Finding the uniaxial strain along x that gives ZrS2 (CdI2 type) a chosen volume per atom

Runs with PBEsol in the unnamed plane-wave code are used to find the uniaxial strain along x that brings the volume per atom of ZrS2 (CdI2 type) to 19.98 Å³, within 0.03 Å³. The choice is limited to -2.5, -1, 0 and +0.5 %, since runs are possible only there.

The search starts at 0 %, which gives 20.48 Å³.

−2.5 % comes next and gives 19.96 Å³. It was chosen because the value so far is too high and stretching a crystal usually gives it more volume.

That is close enough to 19.98 Å³. The search needed two runs in all.